### Density as a selection criterion for crystals of space group Imm2

The task is to find, among 14 crystals of space group Imm2, one with a density of 5.008 g/cm³ ± 0.300 g/cm³. The candidates are calculated one after another with r2SCAN in GPAW. The mean atomic mass of each candidate is already known and listed below.

| candidate | mean atomic mass (u) |
|---|---|
| AlIn2Sb3 | 103.7 |
| Al2GaAsP2 | 43.4 |
| AlGa2P2N | 40.4 |
| Hf2AlC | 99.0 |
| Cu2SiTe3 | 89.7 |
| Ti2SiGeO8 | 27.0 |
| Au2GeSe3 | 117.2 |
| Zn2Hg3Te4Se | 132.2 |
| Ga2InAs3 | 79.8 |
| Cu2SnTe3 | 104.8 |
| Cu2GeTe3 | 97.1 |
| In5As4P | 90.5 |
| NiCuRu | 74.4 |
| Ge2Sn | 88.0 |

For crystals of space group Imm2, earlier results indicate that a higher mean atomic mass mostly goes with a higher density. The search uses this relation.

For Ga2InAs3, chosen first, the result is 5.390 g/cm³.

A candidate with a lower mean atomic mass should bring the value down. The next one is NiCuRu, whose mean atomic mass is 74.4 u, and it gives 10.308 g/cm³.

The result for NiCuRu moved away from the target, contrary to the rule of thumb. The mean atomic mass is therefore not all that determines the result. The search continues. A candidate with a lower mean atomic mass should bring the value down. The next one is Ti2SiGeO8, whose mean atomic mass is 27.0 u, and it gives 4.711 g/cm³.

This matches the target of 5.008 g/cm³ within the tolerance. The crystal sought has been found.